Locating the biaxial strain in the (10-10) plane at which ZrHf3N4 (R-3m) reaches a target density

Search over biaxial strain in the (10-10) plane for ZrHf3N4 (R-3m). Goal: density 11.45 g/cm³ ± 0.02 g/cm³. Each run uses PBE in SIESTA 5.4.2. The available settings are limited to 0, +1, +2 and +3 %.

The search begins at 0 %, with a result of 11.89 g/cm³. Stretching a crystal usually lowers its density. With the value too high, the next run uses +1 % and gives 11.75 g/cm³.

A straight line through the last two runs reaches the target at about +3.1 %. The nearest available setting, +3 %, gives 11.45 g/cm³. The result lies within tolerance. Total: three runs.